We look among 11 crystals of space group I-4 for one with a minimum direct gap of 3.477 eV, to within 0.100 eV. Each candidate is calculated separately with PBE in SIESTA. The structures used here were first relaxed with r2SCAN. The tabulated values were then calculated on those fixed structures. Each candidate's mean atomic mass is known beforehand and appears in the table below.

| candidate | mean atomic mass (u) |
|---|---|
| ScSbO4 | 38 |
| Zr2NbAlO8 | 36 |
| ScBiO4 | 53 |
| HfGe5N8 | 47 |
| HfSi5N8 | 31 |
| NaInW2O8 | 53 |
| ScAsO4 | 31 |
| HfSn5N8 | 63 |
| SiGeO4 | 27 |
| NaLaW2O8 | 55 |
| NaScW2O8 | 47 |

For crystals of space group I-4, previous results indicate that the minimum direct gap mostly falls as the mean atomic mass rises: a higher mean atomic mass tends to mean a smaller minimum direct gap. The choice of candidate follows this trend.

We start with HfGe5N8. It gives 1.489 eV. Since the value is too low, the next choice is HfSi5N8, whose mean atomic mass of 31 u is lower. It yields 3.472 eV. That meets the requirement, and this crystal is the one the search was after. The search took two runs.